The target is a product of resistivity and mean free path of 6.4 ×10⁻¹⁶ Ω m², within 0.5 ×10⁻¹⁶ Ω m². There are 17 crystals of two elements to choose from. Each is calculated in turn with PBEsol in VASP 6.6.1. Earlier calculations report the volume per atom for all candidates. The values are collected in the following table.

```
candidate,volume per atom (Å³)
ScCl2 (fluorite),20.50
BaHg (CsCl type),34.16
NiCu (P4/mmm),10.79
ZrN (rock salt),11.81
YCu5 (P6/mmm),14.32
Al2Mo (Fmmm),15.33
Cu2Mo (P6/mmm),12.63
ZrGa3 (I4/mmm),16.72
LaRh2 (cubic Laves),18.13
AlRu (CsCl type),13.18
WMo (P4/nmm),15.53
W3Mo (P4/mmm),15.63
Pt3Ru (Cu3Au type),14.58
AlNi3 (P-6m2),11.20
ScP (rock salt),18.13
Zn3Cd (Imm2),16.13
Li3Ag (Cu3Au type),16.17
```

Earlier results for crystals of two elements show a trend. Those with a larger volume per atom mostly have a larger product of resistivity and mean free path. We use this to guide the choice.

The search begins with Al2Mo. Its product of resistivity and mean free path is 7.8 ×10⁻¹⁶ Ω m².

Since the value is too high, we move to a smaller volume per atom. The candidate is YCu5 (14.32 Å³), which gives 9.9 ×10⁻¹⁶ Ω m².

The result for YCu5 went the wrong way. The volume per atom is clearly not the only factor. The search goes on. Since the value is too high, we move to a smaller volume per atom. The candidate is ZrN (11.81 Å³), which gives 6.6 ×10⁻¹⁶ Ω m².

This matches the target of 6.4 ×10⁻¹⁶ Ω m². The search stops with this crystal.